MoSi2 (I4/mmm): locating the thickness of a film with (001) faces that yields a chosen work function

The question is at which thickness of a film with (001) faces the work function of MoSi2 (I4/mmm) reaches 4.555 eV, within 0.005 eV. Calculations with rVV10 in VASP 6.6.1 are used to answer it. The structures used here are those obtained from a relaxation with PBEsol. No settings other than 3.9, 7.8, 11.7 and 15.6 Å could be computed in this series.

At 3.9 Å, the result was 4.488 eV. Because the first run was made at the extreme setting and its result was too low, the search can proceed in one direction only. The run at 7.8 Å followed and gave 4.558 eV. The result agrees with the target of 4.555 eV within the tolerance, so no further runs are needed. The search took two runs.